The pressure at which the minimum direct gap of MgSe (rock salt) reaches 2.37 eV, within 0.03 eV, was sought by calculations at the PBEsol level with CP2K 2026.2. No runs can be carried out except at 0, 1.5, 3, 4.5 and 6 GPa.

At 1.5 GPa, a value of 2.25 eV was obtained in the first run. With the value below the target and only one run available, a second point was required. At 3 GPa, 2.39 eV was obtained. The target of 2.37 eV is thus met within the tolerance, and the search is ended after two runs. An exact value of 2.37 eV would, by interpolation between the runs, correspond to about 2.79 GPa.